## Finding the biaxial strain in the (010) plane that gives NbPb2BiO6 (Amm2) a chosen band gap

Using optB86b-vdW in VASP, I searched for the biaxial strain in the (010) plane at which NbPb2BiO6 (Amm2) has a band gap of 1.857 eV, with a tolerance of 0.006 eV. The geometries come from an earlier relaxation with r2SCAN. The calculations were limited to the settings -3, -2, -1 and 0 %. Any answer therefore refers to one of these values rather than to a point in between.

A first run was made at 0 %, and the result is 1.745 eV. The first run used the setting at one end of the available range, and the value it gave was too low. This meant that only the settings on one side of it were left to try, so the next run used -2 %, which gave 1.820 eV.

A linear estimate from the last two runs puts the target at roughly -3.0 %, so the next run was at -3 %, the closest setting available. It gives 1.861 eV. The run at -3 % gives 1.861 eV, close enough to 1.857 eV, and the search stopped here after three runs.